This entry records a search for the pressure at which Li2Se (antifluorite) attains a minimum direct gap of 3.858 eV to within 0.030 eV, using PBE in FLEUR. Before these calculations, each structure was relaxed with PBEsol. For this question the available runs cover 0, 1.5, 3 and 6 GPa only.

Starting at 0 GPa, the calculation gives 3.524 eV. The opening run sat at the end of the available range and fell short of the target. Only one direction is left to try, so 3 GPa follows, with a result of 3.855 eV. The value is close enough to the target of 3.858 eV, which ends the search after two runs.